Using VASP with PBE+D3(BJ), I went through 9 sheets that contain indium one at a time to find one with a work function of 4.93 eV, within 0.03 eV. Here is the mean nearest-neighbour distance for each candidate, taken from earlier calculations.

```
candidate,form,mean nearest-neighbour distance (Å)
InSbSe3,2 layers,2.771
VInSe4,single layer,2.496
InAsS4,single layer,2.448
In2Te3,3 layers,2.942
InSbTe3,single layer,2.961
InP,4 layers,2.681
In3Te4,2 layers,2.943
InSb,3 layers,2.991
AlInTe3,2 layers,2.752
```

Among sheets that contain indium, a larger mean nearest-neighbour distance has mostly gone with a smaller work function in earlier results, so the search uses that as a guide.

First candidate: In2Te3. Its work function comes out at 5.22 eV.

That's too high, so next is a crystal with a larger mean nearest-neighbour distance: InSb, at 2.991 Å. It gives 4.64 eV.

A linear estimate from the two most recent results suggests a mean nearest-neighbour distance of approximately 2.966 Å. The nearest remaining candidate is InSbTe3, with 2.961 Å, which yields 4.94 eV.

So this crystal is the one, and no further candidates need checking.